Using HSE06@PBE in GPAW 26.7.0, I calculated the band gap for one candidate at a time, to find which of 12 crystals that contain silicon reaches 4.770 eV within 0.300 eV. The calculations used crystal structures that had previously been relaxed with PBEsol.

For all candidates the mean atomic mass was already available, as follows:

```
candidate   structure  mean atomic mass (u)
Mg4Si3GeN8         P1                    23
Si3Ge              R3                    39
ZrSiGe2O8          C2                    33
SiO2             Pccn                    20
Si7Ge           P-4m2                    34
Al2SiO5          C2/c                    20
NbInSiGeO8      I-4m2                    36
SiGeSn2O8        Cmmm                    39
ZrSi4GeN8        C2/m                    28
SiGe2SnO8        Cmm2                    35
Ba6SiGeO10      I-42m                    60
SiGe7            P3m1                    67
```

The search was guided by a trend seen in earlier results for crystals that contain silicon, namely that a higher mean atomic mass mostly comes with a smaller band gap. Starting with SiO2, I obtained a band gap of 7.473 eV. To bring the value down, the next crystal needed a higher mean atomic mass. I took NbInSiGeO8, with 36 u, and the result was 5.004 eV. This is the crystal sought. The search took two runs in total.